### A target mean nearest-neighbour distance among crystals of space group Cm

The aim is to find, among 12 crystals of space group Cm, one with a mean nearest-neighbour distance of 1.950 Å, within 0.030 Å. Candidates are calculated one after another with r2SCAN in VASP. For each candidate, the mean atomic mass is already available:

```
candidate   mean atomic mass (u)
Y2Al3BN6                    29.5
Al3In3As5P                  69.2
TaNbWP3                     91.8
Al3GaInSb5                  87.4
Ta4Nb2O15                   54.7
AlGaIn4N6                   53.3
Al2GaInP4                   45.3
Al4GaSb4As                  74.0
W3Si4Ge2                    89.9
Co2NiRhRu                   76.1
InPtRuSb                   133.2
MgCu7O8                     37.3
```

Earlier results for crystals of space group Cm show that those with a higher mean atomic mass mostly have a larger mean nearest-neighbour distance. This guides the choice of the next candidate.

The search starts with Y2Al3BN6, which gives 1.845 Å. The value lies below the target, so the next candidate needs a higher mean atomic mass. Al2GaInP4, with 45.3 u, gives 2.380 Å. A straight line through the last two results puts the target at a mean atomic mass of about 32.6 u. Of the remaining candidates, MgCu7O8 comes nearest, with 37.3 u, and gives 1.924 Å. The result meets the target value 1.950 Å. This crystal is the one sought, found after three runs.